The goal is a volume per atom of 30.9 Å³ for GaCuI4 (P2/m), within 0.2 Å³. The setting varied is the pressure. Calculations use r2SCAN+D3(BJ) in VASP. Only the settings 0, 1.5, 3, 4.5 and 6 GPa are available for runs.

The first run is at 6 GPa. It gives 26.4 Å³.

The current value is too low. It is known that pressure lowers the volume per atom. The search therefore moves to 3 GPa, which gives 28.1 Å³.

The change moved the value toward the target without reaching it. The next run continues in the same direction, at 1.5 GPa. It gives 29.2 Å³.

A linear estimate from the last two runs puts the target near -0.8 GPa. The closest setting that can be used is 0 GPa. It gives 31.0 Å³.

This meets the tolerance. The workflow ends the search.